# Selecting a crystal by band gap from a set of crystals that contain nitrogen

We want to find, among 13 crystals that contain nitrogen, a crystal with a band gap of 4.94 eV, allowing 0.07 eV either way. The band gap is calculated one candidate after another with SCAN in VASP. The crystal structures used here had been relaxed beforehand with another method, PBEsol.

Each candidate is listed below together with its mean atomic mass, which is known beforehand.

| candidate | structure | mean atomic mass (u) |
|---|---|---|
| Y4GaN5 | R3m | 49.54 |
| Sc2GaAsN4 | Pm | 36.32 |
| Zr2HfSn3N8 | C2/m | 59.22 |
| YAlN2 | R-3m | 35.98 |
| Rb2Ti2Cu2PN3 | Fmm2 | 46.68 |
| ScInN2 | P4/mmm | 46.95 |
| Si3N4 | P6_3/m | 20.04 |
| ScBN2 | P-6m2 | 20.95 |
| Ta5NbN3 | Cm | 115.52 |
| Ta2N | P-31m | 125.30 |
| Zr2HfNb2N5 | I4mm | 61.68 |
| YScAlInN4 | Cm | 41.46 |
| Ga2InBN4 | Pm | 40.14 |

Earlier results for crystals that contain nitrogen show that mean atomic mass and band gap mostly move in opposite directions, so that a higher mean atomic mass tends to go with a smaller value of band gap. We use this to guide the choice among the candidates.

The first candidate is Zr2HfSn3N8, and its band gap comes out as 0.45 eV. Since the result is too low, we choose Si3N4, whose mean atomic mass of 20.04 u is lower. The calculation gives 4.95 eV. With this result the search ends, since the crystal matches the target of 4.94 eV.